## Matching a target static permittivity within crystals that contain silicon

The aim was to identify which of 13 crystals that contain silicon had a static permittivity of 10.60 within 0.40. Candidates were calculated one after the other with PBEsol in VASP. For each candidate, the minimum direct gap had been obtained in earlier calculations. These values are shown below.

| candidate | minimum direct gap (eV) |
|---|---|
| ZrSi4GeN8 (F-43m) | 3.140 |
| Hf2TiSiO8 (I-4m2) | 3.758 |
| HfSi5N8 (R-3m) | 1.774 |
| SiO2 (Pbcn) | 5.592 |
| MgSiO3 (Cm) | 1.590 |
| Sc2TiSiO7 (Cm) | 4.173 |
| LaYSi2O7 (C2) | 4.764 |
| MgSiO3 (R3c) | 5.488 |
| Mg2SiGeO6 (C2/m) | 3.629 |
| Mg2SiO4 (P-3m1) | 4.681 |
| SnSiO3 (R-3) | 3.027 |
| Hf2SiGeO8 (Cmm2) | 2.738 |
| Si5GeN8 (F-43m) | 3.468 |

For crystals that contain silicon, earlier results indicated that the static permittivity was mostly lower when the minimum direct gap was larger. The choice of candidates followed this trend. First, 16.55 was obtained for Hf2TiSiO8. The value lay above the target, and the search moved to a larger minimum direct gap. The candidate MgSiO3 (R3c), with a minimum direct gap of 5.488 eV, gave 12.92. To lower the result, we selected SiO2, whose minimum direct gap of 5.592 eV was larger, and obtained 10.84. The result met the target of 10.60 within the tolerance, and this crystal was taken as the one sought.